Which of 14 crystals of three elements has a band gap of 1.94 eV, within 0.10 eV? We calculate the band gap one candidate at a time with PBE in GPAW.

Each candidate comes with a known mean atomic mass, listed below.

<table>
<tr><th>candidate</th><th>structure</th><th>mean atomic mass (u)</th></tr>
<tr><td>TaCrO4</td><td>Cmmm</td><td>49.5</td></tr>
<tr><td>Ga3BAs4</td><td>P-43m</td><td>65.0</td></tr>
<tr><td>YAgO2</td><td>P6_3/mmc</td><td>57.2</td></tr>
<tr><td>Ta5NbC6</td><td>P-3m1</td><td>89.1</td></tr>
<tr><td>SrCaH4</td><td>Pmn2_1</td><td>22.0</td></tr>
<tr><td>Co3Cu3Sn2</td><td>R3m</td><td>75.6</td></tr>
<tr><td>NiCuIr2</td><td>I4/mmm</td><td>126.7</td></tr>
<tr><td>AlAgTe2</td><td>R-3m</td><td>97.5</td></tr>
<tr><td>K5Ca2P3</td><td>I4/mmm</td><td>36.9</td></tr>
<tr><td>AlGa5As6</td><td>P3m1</td><td>68.8</td></tr>
<tr><td>In5As2P3</td><td>Imm2</td><td>81.7</td></tr>
<tr><td>HfSeS</td><td>R3m</td><td>96.5</td></tr>
<tr><td>MgZn2Se3</td><td>Pmm2</td><td>65.3</td></tr>
<tr><td>Ca3PCl3</td><td>Pm-3m</td><td>36.8</td></tr>
</table>

The choice follows a trend from earlier results for crystals of three elements: where the mean atomic mass is higher, the band gap is mostly smaller.

We start with HfSeS, which gives 0.35 eV. To bring the value up, we take TaCrO4, a crystal with a lower mean atomic mass of 49.5 u. The result is 0.00 eV. TaCrO4 does not follow the rule of thumb: its result moves away from the target. Other factors besides mean atomic mass play a part, and we keep searching. We are below the target and move to a lower mean atomic mass: SrCaH4, at 22.0 u, yields 2.97 eV. A linear estimate from the last two results suggests a mean atomic mass of roughly 31.5 u. The closest remaining candidate is Ca3PCl3, with 36.8 u, whose calculation yielded 1.90 eV. This crystal is the one the search looks for, so it ends here.